Which of 12 crystals of space group C2/m has a linear thermal expansion coefficient at 300 K of 6.55 ×10⁻⁶/K, within 0.50 ×10⁻⁶/K? The linear thermal expansion coefficient at 300 K is calculated for one candidate at a time, with PBEsol in Quantum ESPRESSO. From earlier calculations, we already have the formation energy for each candidate:

| candidate | formation energy (eV/atom) |
|---|---|
| Na3ScIn2S6 | -1.19 |
| YIn2Cu3O6 | -1.57 |
| BaSrCd4As4 | -0.62 |
| NaLi2Co3O6 | -1.49 |
| Al2InCu3O6 | -1.77 |
| BaMg2SbAs | -0.86 |
| AlGa2Cu3O6 | -1.62 |
| In2Si2O7 | -2.35 |
| NbAs2 | -0.59 |
| ScGa2Cu3O6 | -1.70 |
| TiO2 | -3.16 |
| BaSrMg4Sb4 | -0.77 |

A rule from earlier results applies to crystals of space group C2/m. Those with a higher formation energy mostly have a larger linear thermal expansion coefficient at 300 K. So the formation energy guides the choice.

First up: TiO2, with a linear thermal expansion coefficient at 300 K of 3.52 ×10⁻⁶/K. Too low. We move to a higher formation energy and pick In2Si2O7 (-2.35 eV/atom). The result is 2.18 ×10⁻⁶/K. For In2Si2O7, the value went the wrong way. So formation energy alone does not decide the result. We continue. To raise the result, Al2InCu3O6 is chosen, whose formation energy is higher (-1.77 eV/atom). Its value is 5.57 ×10⁻⁶/K. Linear estimate: formation energy near -1.60 eV/atom. Of the remaining crystals, AlGa2Cu3O6 is closest (-1.62 eV/atom). The calculation gives 6.53 ×10⁻⁶/K. The result matches 6.55 ×10⁻⁶/K within the tolerance. The search among the crystals stops here.